## Selecting one of the crystals that contain tin by its minimum optical phonon frequency

The question is which of 13 crystals that contain tin reaches a minimum optical phonon frequency of 78 cm⁻¹ to within 2 cm⁻¹. Candidates are calculated one after another with PET-OMat-S in UPET 0.3.1.

Values of bulk modulus from earlier calculations are given for all candidates in the table below.

```
candidate    structure  bulk modulus (GPa)
Mn4Co2SiSn       P-4m2              194.08
FeCu5Sn6           R-3               66.32
Sr4Sn3           I-43d               30.84
SnSb2Te2Se2       R-3m               47.19
Mg4SiSn3As8       P3m1               42.76
Li2La2Si2Sn     Cmc2_1               55.26
HfW2SnN4O4          Cm              190.42
Ni2Cu3AgSn2       Pmm2              115.92
InAg6Sn         P4/mmm               74.54
Ni2CuAuSn2       P-3m1              119.34
Ge5Sn2Pb3        I-4m2               40.50
CuPdSn          I4/mmm              103.48
Cu2Au2SnSb        I4mm               88.69
```

Within crystals that contain tin, the bulk modulus and the minimum optical phonon frequency have so far tended to rise together, those with a higher bulk modulus mostly having a higher minimum optical phonon frequency. This informs the selection. The calculation of SnSb2Te2Se2, as first candidate, yields 36 cm⁻¹. This is too low, so a crystal with a higher bulk modulus is taken next: Ni2Cu3AgSn2, with 115.92 GPa. It gives 78 cm⁻¹. That identifies the crystal in question, and the search stops here.